## HfPt3Se8 (single layer) and its film height: a scan of biaxial strain in its plane

The aim is to find the biaxial strain in its plane at which the film height of HfPt3Se8 (single layer) reaches 2.94 Å, to within 0.01 Å. This is determined from calculations with GFN1-xTB in tblite. Calculations are available only at 0, +0.8, +1.6 and +2.4 %.

Starting at +2.4 %, the result is 2.91 Å. A value below the target from the first run, taken at an end of the range, leaves only one direction open. Next in that direction is +0.8 %, with a result of 2.97 Å. A linear estimate from the last two runs puts the target at roughly +1.60 %. The closest setting available is +1.6 %, and it gives 2.94 Å. The result is within the tolerance, and no further runs are needed.